# Search among crystals that contain bismuth for a target volume per atom

The task is to pick out, from 9 crystals that contain bismuth, a crystal whose volume per atom is 15.5 Å³ within 0.7 Å³. Candidates are run one after another with SevenNet-l3i5 in SevenNet. Each candidate's mean atomic mass, known beforehand, is listed below.

```
candidate              mean atomic mass (u)
NiCu2Bi (Heusler)                     98.69
TlBiTeSe (P4/mmm)                    154.98
Ge3Bi2Te3Se3 (C2/m)                  114.14
ScBiO3 (Pnma)                         60.39
TiCoBi (half-Heusler)                105.26
CePdBi (half-Heusler)                151.84
BiF3 (Fm-3m)                          66.49
Sn2Bi2O7 (Fd-3m)                      69.76
LaAl2BiO6 (P4_2/mcm)                  49.78
```

Within crystals that contain bismuth, earlier results suggest that a higher mean atomic mass mostly means a larger volume per atom. Candidates picked with that in mind.

First candidate: LaAl2BiO6, volume per atom 11.1 Å³.

Going to a higher mean atomic mass because the value is too low: Sn2Bi2O7, mean atomic mass 69.76 u, result 14.1 Å³.

Since the last result is too low, tried NiCu2Bi (a higher mean atomic mass, 98.69 u) and got 15.4 Å³.

Match found: this is the crystal that was looked for. Search closed.